The question is which of 9 crystals that contain copper comes within 0.1 mₑ of an effective electron mass of 0.7 mₑ. Calculations with r2SCAN in GPAW check one candidate at a time. A prior relaxation with PBE supplies the structures used here. Each candidate already has a calculated band gap. The values are these:

| candidate | structure | band gap (eV) |
|---|---|---|
| In2Cu2Te3S | C2 | 0.30 |
| AlCuO2 | R-3m | 2.10 |
| LiGaInCuO4 | P3m1 | 0.39 |
| GaCuS2 | I-42d | 1.03 |
| LiCuAgTeS3I | P1 | 1.26 |
| GaCuSeS | I2_12_12_1 | 0.69 |
| InCu7O4 | C2/m | 0.65 |
| Li2TiCu2S4 | Cm | 1.71 |
| GaCuAsCl | I2_12_12_1 | 0.51 |

Among crystals that contain copper, earlier results show that a larger band gap mostly goes with a larger effective electron mass. This guides the choice. We start with GaCuAsCl. Its effective electron mass comes out as 0.1 mₑ. The result falls short of the target. We move to a larger band gap and pick LiCuAgTeS3I (1.26 eV), which gives 0.4 mₑ. The last two results, joined by a straight line, call for a band gap near 2.01 eV. Among the candidates left, AlCuO2 at 2.10 eV comes nearest and gives 0.7 mₑ. The result matches the target of 0.7 mₑ within the tolerance. This is the crystal the search looks for.